The task is to pick from 16 crystals that contain ruthenium the one whose formation energy is −1.17 eV/atom, to within 0.05 eV/atom. Each candidate in turn is calculated with LDA, using SIESTA 5.4.2. We already know the mean nearest-neighbour distances from earlier calculations. They are:

| candidate | mean nearest-neighbour distance (Å) |
|---|---|
| Al6Ni2Ru (P-3m1) | 2.4219 |
| Al8Cu2PtRu (C222) | 2.5222 |
| Hf2TiRuN4 (Pmmm) | 2.1567 |
| Ta2Nb2RuMoN6 (P-6) | 2.0410 |
| CoRu3Si3Ge (Pm) | 2.3660 |
| Al4NiAgRu2 (R-3m) | 2.4917 |
| TaNbRu2 (P4/mmm) | 2.6814 |
| Hf3CoRu2B3 (Amm2) | 2.3255 |
| IrRu (WC type) | 2.6448 |
| RuBiO3 (cubic perovskite) | 2.1194 |
| Li2RuSb2 (Cmcm) | 2.7222 |
| PtRuSiGe (Pmn2_1) | 2.4477 |
| Co2RuSi6 (Immm) | 2.3094 |
| Co2RhRu (P3m1) | 2.4473 |
| RuWN (R3m) | 2.1279 |
| Ru3W (Pmmm) | 2.6617 |

Earlier results on crystals that contain ruthenium show mean nearest-neighbour distance and formation energy rising together in most cases. So a larger mean nearest-neighbour distance points to a higher formation energy. The first calculation, for TaNbRu2, gives a formation energy of −0.26 eV/atom. We need to come down, so we choose Co2RuSi6, whose mean nearest-neighbour distance is smaller, at 2.3094 Å. This gives −0.49 eV/atom. This lies above the target. We move to a smaller mean nearest-neighbour distance and pick RuBiO3 (2.1194 Å). It gives −1.08 eV/atom. The result exceeds the target, so a smaller mean nearest-neighbour distance is needed. Ta2Nb2RuMoN6 has 2.0410 Å and gives −1.15 eV/atom. This crystal fits. No further candidate is needed.